# Determination of the biaxial strain in the (11-20) plane that yields a prescribed density in GaInAsN (R3m)

At which biaxial strain in the (11-20) plane does the density of GaInAsN (R3m) come to 6.195 g/cm³, within 0.007 g/cm³? This is determined below with LDA in VASP. The settings considered here are restricted to -1, 0, +1 and +2 %.

Starting at -1 %, the calculation gives 6.293 g/cm³. It is known that stretching a crystal usually lowers its density. With the current value too high, the calculation was therefore repeated at 0 %, which yielded 6.232 g/cm³. A linear estimate from the last two runs places the target near +0.6 %. The closest setting available is +1 %, and it yields 6.194 g/cm³. The target is thus reached within the tolerance, and the search was completed after three runs.